This section asks what biaxial strain in its plane brings the minimum direct gap of WS2 (single layer) to 2.714 eV. A tolerance of 0.060 eV applies, and the calculations use HSE06 in VASP 6.6.1. The geometries used here come from an earlier relaxation with LDA. No settings other than -1.5, 0, +1.5 and +3 % can be run.

Starting at +3 %, the calculation returns 2.063 eV.

The opening run, at an outermost setting, returned a value below the target. All remaining candidates lie on one side of it. The search continues with 0 %, which gives 2.538 eV.

A straight line through the last two runs reaches the target at about -1.1 %. The nearest available setting is -1.5 %, which gives 2.818 eV.

The neighbouring settings -1.5 % and 0 % bracket the target of 2.714 eV. Neither result lies within the tolerance. The closer of the two is -1.5 %, with 2.818 eV. A straight line between the two results reaches the target at about -0.9 %.